## Determining the share of As replaced by P needed for a given Debye temperature of AlGaIn2As4 (Cm)

In this example we ask at which share of As replaced by P the Debye temperature of AlGaIn2As4 (Cm) reaches 349.1 K, within 4.0 K. We answer the question with calculations using PBEsol in the unnamed code. The available settings are limited to 0, 25, 75 and 100 %, and the answer must be sought among these.

A first calculation is made at 0 %. The result is 285.9 K. With the first run at an end of the range and its result too low, the remaining candidates lie on one side. 75 % is run next and gives 340.8 K. We are still short of the target, although the direction is right. We therefore proceed to 100 % and find 362.7 K. No available setting gives a result within the tolerance. The neighbouring settings 75 % and 100 % give results on either side of the target of 349.1 K, yet both miss it. Of these, 75 % comes closest, with 340.8 K. Interpolating linearly between them, we would expect the target at about 84 %.